### Screening crystals that contain aluminium for a target Young's modulus

One of 11 crystals that contain aluminium is wanted with a Young's modulus of 368.80 GPa, within 7.00 GPa. Candidates are calculated one at a time with MACE-MPA-0, using MACE.

The table below gathers the volume per atom of each candidate, taken from earlier calculations.

```
candidate    structure  volume per atom (Å³)
AlGa4As4P         Imm2                 22.99
AlCu2Pt          I-4m2                 13.31
LuAl2GaO6           R3                 10.14
Al3CoNiCu         Amm2                 12.50
Ti3AlN4           R-3m                  9.35
SrAl2SnO6       P4/mmm                 10.86
Al3BSb2As2        Amm2                 23.50
AlPb2SbO6       P4/mmm                 12.70
Ta4Al11Pt         C222                 15.43
Sc3Ta3Al2N2       Amm2                 15.81
AlInBiP            R3m                 29.54
```

Past results for crystals that contain aluminium suggest that a larger volume per atom mostly comes with a lower Young's modulus. The search leans on that tendency when picking candidates. The first candidate is LuAl2GaO6, and its Young's modulus comes out at 235.31 GPa. The result falls short, which calls for a crystal with a smaller volume per atom. The choice falls on Ti3AlN4, at 9.35 Å³, and the calculation gives 367.41 GPa. That is within the tolerance, so this crystal is the one the search was looking for, found after two runs.